This section searches 12 crystals that contain tantalum for one with a Young's modulus of 114 GPa, within 10 GPa, calculating one candidate at a time with PET-OMat-S in UPET.

For each candidate, earlier calculations provide the formation energy:

| candidate | structure | formation energy (eV/atom) |
|---|---|---|
| TaNb5CN2 | Cm | −0.7564 |
| Zr3Ta3Sn4 | Amm2 | −0.1107 |
| ZrTaAl4Co6 | Pmm2 | −0.4631 |
| TaNbCo4 | R-3m | −0.1894 |
| HfTaSi3Ge | Cm | −0.3722 |
| Ta6AlPt | Pm-3 | −0.3111 |
| Ta4MoC5 | R-3m | −0.4844 |
| TaNbCN | P6_3mc | −0.8210 |
| TaNbRu6 | P4/mmm | −0.1395 |
| Ta2SiGe4Pb | P-42m | 0.6430 |
| Ta3Co7W3 | R3m | −0.1461 |
| TaNbSi2 | P4/mmm | −0.1355 |

Guiding the choice is a trend seen in earlier results for crystals that contain tantalum: a higher formation energy mostly goes with a lower Young's modulus.

First comes TaNb5CN2, whose Young's modulus comes out as 262 GPa.

Too high. Moving to a higher formation energy, the next choice is Ta6AlPt (−0.3111 eV/atom), which yields 196 GPa.

The next candidate, Zr3Ta3Sn4, has a higher formation energy (−0.1107 eV/atom), as the last result was too high. It gives 120 GPa.

This is the crystal that was looked for, and the search ends here.